The mean nearest-neighbour distance of AlBPN (P3m1) depends on the thickness of a film with (11-20) faces. Runs with PBE in the unnamed plane-wave code are used to find where it comes to 1.7132 Å, within 0.0020 Å. Runs can only be done at 6.3, 7.9, 9.5 and 11.1 Å. Nothing in between is available.

Starting at 11.1 Å, the calculation returns 1.7301 Å.

With the first run at an extreme setting giving too high a value, there was only one way to go, and 7.9 Å was run next, giving 1.7138 Å.

The target of 1.7132 Å is met within the tolerance, and the search finishes after two runs.